Biaxial strain in the (001) plane needed for a given in-plane stress in MgHgI4 (P-4m2)

This search varies the biaxial strain in the (001) plane for MgHgI4 (P-4m2). The target is an in-plane stress of −0.152 GPa, give or take 0.030 GPa. The calculations use PBE+D3(BJ) in VASP. Calculations can be done for -1.5, -0.75, +0.75 and +1.5 % and for no other setting.

First run: at −1.5 %, the value is −0.342 GPa.

The current value is too low. The next setting follows from physics, because more stretching needs more tensile stress. We choose −0.75 %. It yields −0.166 GPa. The result lies within the tolerance. No further runs are needed.